A target volume per atom and where to find it among crystals that contain indium

Here 13 crystals that contain indium are checked one at a time for a volume per atom of 15.699 Å³, to within 0.900 Å³, using r2SCAN+rVV10 in the unnamed code. The mean atomic mass of each candidate is known in advance and listed here.

\begin{tabular}{lrr}
\hline
candidate & structure & mean atomic mass (u) \\
\hline
In3Ni2Au & Cmmm & 109.80 \\
GaInTe2 & I4/mcm & 109.94 \\
In2GeTe4 & R3m & 116.10 \\
InGeBi3Te7 & P3m1 & 142.30 \\
Y2In8Co & P4/mmm & 105.03 \\
AgInTe2 & I-42d & 119.47 \\
AlInO3 & P6\_3/mmc & 37.96 \\
InB2N3 & Fmm2 & 29.74 \\
Al3GaInAs5 & R3m & 64.01 \\
InAuO2 & P6\_3/mmc & 85.95 \\
InCuCl2F2 & P4mm & 47.88 \\
YScInN3 & P3m1 & 48.45 \\
HfIn2CdO4 & P-3m1 & 73.07 \\
\hline
\end{tabular}

In earlier results for crystals that contain indium, the volume per atom was mostly larger where the mean atomic mass was higher. This helps decide which candidate to try.

First up is Al3GaInAs5, with a volume per atom of 23.707 Å³.

The last result sits above the target. Next comes AlInO3, with its lower mean atomic mass of 37.96 u, and it gives 10.798 Å³.

The linear estimate is a mean atomic mass of about 47.85 u. InCuCl2F2, whose mean atomic mass is 47.88 u, comes nearest and gives 16.250 Å³.

This is the crystal we were looking for, so the search stops here.